# Using the share of Ca replaced by Zn to reach a given lattice parameter a for CaTe (NiAs type)

At what share of Ca replaced by Zn does the lattice parameter a of CaTe (NiAs type) reach 4.135 Å, to within 0.020 Å? We answer this with calculations using r2SCAN+SOC in the unnamed code. The runs are restricted to 0, 33.3, 50, 83.3 and 100 %, and no other settings can be used.

The first calculation is made at 33.3 % and gives 4.358 Å. This lies above the target, and one point alone does not tell us which way to move. At 0 % we obtain 4.454 Å. That moved the value away from the target. We therefore try the other side, at 83.3 %, and obtain 4.135 Å. As this falls within the tolerance, we stop the search, having made three runs in total.